### Adjusting pressure to reach a target lattice parameter a for Ti3VSi2Ge2 (Pmmm)

This section describes a search for the pressure at which the calculated lattice parameter a of Ti3VSi2Ge2 (Pmmm) equals 3.54 Å within 0.01 Å. All runs used PBE as implemented in CP2K 2026.2. Runs are available at 0, 4, 8 and 12 GPa and at no other settings.

A calculation at 0 GPa gives a value of 3.60 Å. The value obtained so far is too high. Since pressure usually shortens the lattice parameters, the next run was made at 8 GPa, which gives 3.54 Å. This meets the target within the tolerance, and the search is therefore complete.